**Searching among crystals that contain tellurium for a chosen effective electron mass**

Calculations with r2SCAN, run in VASP 6.6.1, are used here to find which of 15 crystals that contain tellurium has an effective electron mass of 0.20 mₑ, within a tolerance of 0.02 mₑ, testing one candidate at a time. Before these calculations, each structure was relaxed with another method, r2SCAN+rVV10.

The starting point is the band gap of each candidate, which earlier calculations have already supplied:

| candidate | band gap (eV) |
|---|---|
| SnBiSbTe4 (C2/m) | 0.56 |
| Pb3TeO6 (Cmcm) | 1.41 |
| Ge2Bi2Te5 (P-3m1) | 0.77 |
| ScGeBiTe4 (R3m) | 0.90 |
| GeSnSb4Te8 (C2/m) | 0.34 |
| Ge3PbTe4 (Pm) | 0.30 |
| Mo4Te7Se (Cm) | 0.82 |
| Sc2TeSe2 (R3m) | 0.69 |
| Pb4Bi4Te5Se5 (Pm) | 0.87 |
| GeBi3SbTe7 (P3m1) | 0.66 |
| Ge4TeSeSO (Pm) | 0.61 |
| W4Te3Se4S (Pm) | 1.00 |
| As2Te2Se (R-3m) | 0.60 |
| W2Te3S (Cm) | 0.98 |
| GeBiSb3Te7 (P3m1) | 0.44 |

Earlier results for crystals that contain tellurium show that those with a larger band gap mostly have a larger effective electron mass as well. This trend guides the choice among the candidates.

Starting with Ge3PbTe4, we find an effective electron mass of 0.17 mₑ. The last result lies below the target, which calls for a larger band gap. The candidate GeSnSb4Te8, at 0.34 eV, yields 0.10 mₑ. The rule of thumb does not hold for GeSnSb4Te8, whose result moved away from the target. Other things besides the band gap matter, so the search continues. Since the value falls short, the search moves to GeBiSb3Te7, whose band gap of 0.44 eV is larger. It gives 0.20 mₑ. This result is within the tolerance, and so this crystal is the answer to the search.